# Ti2NbCN2 (Amm2): volume per atom controlled by biaxial strain in the (100) plane

This entry determines the biaxial strain in the (100) plane at which the volume per atom of Ti2NbCN2 (Amm2) reaches 9.755 Å³, within 0.020 Å³, using PBEsol calculations in VASP. The data cover the settings -1, -0.5, 0, +0.5 and +1 % and no others.

A first calculation at 0 % returns 9.916 Å³.

Given that stretching a crystal usually gives it more volume, and that the present result is too high, the search continues with −0.5 %. The value there is 9.833 Å³.

On a straight line through the previous two results the target falls at about −0.97 %. Running at −1 %, the nearest setting, gives 9.751 Å³.

With that, the result lies within the tolerance, and the search stops after three runs.